The question is which pressure brings the volume per atom of Sc2AlIn3N6 (P1) to 14.04 Å³, with a tolerance of 0.03 Å³. It is answered with PBEsol calculations in SIESTA. Only the following settings can be computed: 0, 2.5, 5 and 7.5 GPa.

The first run, at 0 GPa, gives 14.26 Å³. So far the result is too high. It is known that pressure lowers the volume per atom. This points to 5 GPa as the next setting, and it gives 13.80 Å³. From a straight line through the two latest points, the target lies at about 2.4 GPa. At 2.5 GPa, the nearest setting, the result is 14.02 Å³. This is within the tolerance, and the search ends here.